Here it is shown how one of 10 elemental crystals can be found with a product of resistivity and mean free path within 0.2 ×10⁻¹⁶ Ω m² of 9.6 ×10⁻¹⁶ Ω m². Each calculation is made with LAK in VASP and covers a single candidate.

The volume per atom of each candidate is known from earlier calculations and is listed in the following table.

| candidate | volume per atom (Å³) |
|---|---|
| Al (fcc) | 15.820 |
| Re (fcc) | 15.021 |
| Si (I4_1/amd) | 14.943 |
| Li (fcc) | 20.937 |
| Cr (bcc) | 11.732 |
| Ru (fcc) | 14.136 |
| K (bcc) | 73.418 |
| Sn (I4_1/amd) | 30.010 |
| Ir (hcp) | 14.705 |
| Ru (hcp) | 14.064 |

Earlier results for elemental crystals show that those with a larger volume per atom mostly have a larger product of resistivity and mean free path. This is used to guide the choice of the next candidate.

To begin with, the product of resistivity and mean free path of Al is calculated. It is 5.5 ×10⁻¹⁶ Ω m². The value is too low. The next candidate is therefore Li, whose volume per atom of 20.937 Å³ is larger, and 9.6 ×10⁻¹⁶ Ω m² is found for it. This crystal is therefore the one that was looked for, and the search is complete.